### Share of In replaced by Al needed for the target mean nearest-neighbour distance of InN (wurtzite)

Goal: the share of In replaced by Al at which the mean nearest-neighbour distance of InN (wurtzite) reaches 1.8917 Å, within 0.0070 Å. Calculations with PET-OMAD-S in UPET answer this. Only the settings 0, 33.3, 50, 83.3 and 100 % are available for runs.

We start at 83.3 % and obtain 1.9092 Å. This is too high, and one run does not show which way to go, so a second run follows at 50 %. It gives 1.9563 Å. A linear estimate from the last two runs puts the target near 96 %. We run at 100 %, the closest available setting, and get 1.8918 Å. This is close enough to the target, and the search ends after three runs.